Tuning the volume per atom of MnSe (Cmc2_1) by strain along [100] under uniaxial stress

Aim: the strain along [100] under uniaxial stress that brings the volume per atom of MnSe (Cmc2_1) to 21.411 Å³, within 0.010 Å³. Method: LDA in VASP 6.6.1. The set of settings I can compute is fixed to -3, -2, -1 and 0 %, and no other setting can be checked.

I begin with a run at 0 % and obtain 21.531 Å³. The last run left the value too high. Given that stretching a crystal usually gives it more volume, the next setting should be -2 %. With it I get 21.406 Å³. This is close enough to 21.411 Å³, so no further run is needed. Interpolating between the runs, I would expect exactly 21.411 Å³ at about -1.92 %.